In this exercise I search 12 films with (110) faces for an ionisation energy of 6.82 eV, within 0.09 eV, calculating one candidate at a time with LDA in the unnamed plane-wave code.

Before starting, I list the mean nearest-neighbour distance of the candidates, which earlier calculations have already provided.

```
candidate      crystal structure                     film  mean nearest-neighbour distance (Å)
Ga2SbP(110)                    –    9 Å, P at the surface                                2.428
SiS2(110)                  I-42d                    5.7 Å                                2.038
Li2SiO3(110)              Cmc2_1                    9.2 Å                                1.672
GaSb(110)            zinc blende                    4.3 Å                                2.575
CaF2(110)               fluorite                    9.4 Å                                2.255
Ga2SbAs(110)                   –   9 Å, As at the surface                                2.495
In4Se3(110)                 Pnnm                    9.3 Å                                2.698
BN(110)              zinc blende                    3.8 Å                                1.471
In3Sb2P(110)                   –   14 Å, P at the surface                                2.669
InSb(110)            zinc blende                   13.7 Å                                2.783
MgV2O6(110)                 C2/m                    9.6 Å                                1.728
In3Sb2As(110)                  –  14 Å, As at the surface                                2.710
```

To pick candidates, I rely on what earlier results show for films with (110) faces: those with a larger mean nearest-neighbour distance mostly have a lower ionisation energy.

Starting with Ga2SbAs(110), I find 4.91 eV. Too low. The next candidate should have a smaller mean nearest-neighbour distance, so I pick MgV2O6(110) (1.728 Å), which gives 7.65 eV. The last two results, joined by a straight line, point to a mean nearest-neighbour distance of about 1.960 Å. I pick SiS2(110), the nearest remaining candidate with 2.038 Å, which gives 6.77 eV. So this crystal is the one I wanted, and I stop here.